Finding a crystal with the right effective electron mass among crystals of three elements

We have 14 crystals of three elements, and we want the one whose effective electron mass comes to 0.263 mₑ, give or take 0.030 mₑ. Each candidate gets its own PBE calculation in FLEUR MaX-R8.1.

Here is the minimum direct gap for each candidate, known from earlier calculations:

| candidate | minimum direct gap (eV) |
|---|---|
| YTlS2 (R-3m) | 2.516 |
| ZnSnO3 (R32) | 1.140 |
| YAlN2 (P-6m2) | 0.307 |
| Na3IO (Pm-3m) | 2.000 |
| PbClF (P4/nmm) | 3.455 |
| HfPbO3 (cubic perovskite) | 2.460 |
| GaInN2 (Cm) | 0.359 |
| InBN2 (R-3m) | 0.615 |
| CaPbTe2 (P4/mmm) | 1.089 |
| ZrSn3S8 (R-3m) | 0.740 |
| K5LiF6 (P-3m1) | 5.954 |
| SrZrO3 (cubic perovskite) | 3.626 |
| LiSbO2 (R-3m) | 1.185 |
| KBiTe2 (R-3m) | 1.227 |

We can use a trend from earlier results: among crystals of three elements, the minimum direct gap and the effective electron mass mostly rise together. So when the effective electron mass should be larger, we pick a candidate whose minimum direct gap is larger.

Our first choice is K5LiF6, and we get 0.568 mₑ. Too high. SrZrO3, whose minimum direct gap is 3.626 eV, is smaller in minimum direct gap and gives 0.514 mₑ. The result exceeds the target. The next choice, HfPbO3, has a smaller minimum direct gap of 2.460 eV and gives 0.276 mₑ. We can stop here. HfPbO3 comes out at 0.276 mₑ, which is on target, after three runs.